For Ti4Si3Ge (P2/m), the lattice parameter b should reach 3.630 Å, within 0.002 Å. The task is to find the share of Ti replaced by Ta at which this happens. Each run is a PET-OMat-S calculation in UPET. We were limited to runs at 0, 6.25, 12.5 and 25 %.

At 25 %, the first run gives 3.599 Å.

The first result, taken at the outermost setting, was under the target. The search can only move one way from there, so 6.25 % followed, giving 3.638 Å.

A straight line through the last two runs reaches the target at about 10.1 %. The nearest available setting is 12.5 %. It gives 3.630 Å.

This result is within the tolerance of the target. The search ends here.